Calculations with PBEsol, run in VASP 6.6.1, were set up to find the biaxial strain in its plane at which the film height of GaIn3Se4 (single layer) reached 5.315 Å, give or take 0.009 Å. Only a fixed set of settings was available for the simulations: 0, +1, +2 and +4 %.

A first calculation at 0 % yielded 5.333 Å. The first run had used the setting at one end of the range, and its value came out too high. That left only settings on one side, so the next run used +1 %, which gave 5.287 Å. Neither of the two neighbouring settings, 0 % and +1 %, gave a result within the tolerance, even though 5.315 Å lay between their values. The best of them was 0 %, with 5.333 Å. A straight line between the two results met the target at roughly +0.4 %.